Goal: among 11 crystals that contain gadolinium, a crystal with a mean nearest-neighbour distance of 1.97 Å (within 0.05 Å). Each candidate was run singly with PBEsol in VASP.

Candidates, with their mean atomic mass already known:

| candidate | mean atomic mass (u) |
|---|---|
| LaGdB12 (Fm-3m) | 30.4 |
| GdMgCo4 (F-43m) | 69.5 |
| GdTiGe (I4/mmm) | 92.6 |
| GdGa8Ru4 (I4/mmm) | 86.1 |
| GdB6 (Pm-3m) | 31.7 |
| LaGdPd4 (F-43m) | 120.3 |
| LiGd (CsCl type) | 82.1 |
| GdCr2Ge2 (I4/mmm) | 81.3 |
| KGdTe2 (R-3m) | 112.9 |
| GdPtBi (half-Heusler) | 187.1 |
| GdB3O6 (C2/c) | 28.6 |

Earlier results for crystals that contain gadolinium showed that those with a higher mean atomic mass mostly had a larger mean nearest-neighbour distance. This guided the choice of candidates.

A first calculation on LiGd gave a mean nearest-neighbour distance of 3.19 Å. Since the value was too high, the next candidate needed a lower mean atomic mass. GdB3O6, at 28.6 u, was run and gave 1.47 Å. A linear estimate gave a mean atomic mass of about 44.2 u for the target. Among the remaining crystals, GdB6 (31.7 u) came nearest. It gave 1.82 Å. Result too low. Moved to a higher mean atomic mass with GdMgCo4 (69.5 u): 2.58 Å. Stopped the search after four runs. The results and the search rule placed the mean atomic mass of the wanted crystal between 31.7 u and 69.5 u. No remaining candidate had a mean atomic mass in that range. The closest was GdB6, with 1.82 Å.